Calculations with PBE in VASP 6.6.1 are used to determine the biaxial strain in the (0001) plane at which the minimum direct gap of AlGaIn2O6 (R3) equals 2.01 eV, within 0.02 eV. Runs can be performed at -1.6, -0.8, 0, +0.8 and +1.6 %, and at no other setting.

The search starts at 0 %, with a result of 2.09 eV. The value is too high. One run does not indicate the direction, so a second run follows at -1.6 %, giving 2.22 eV.

A straight line through the last two runs reaches the target at about +0.98 %. The nearest available setting is +0.8 %, which gives 2.00 eV. The result agrees with the target of 2.01 eV within the tolerance, so no further runs were made.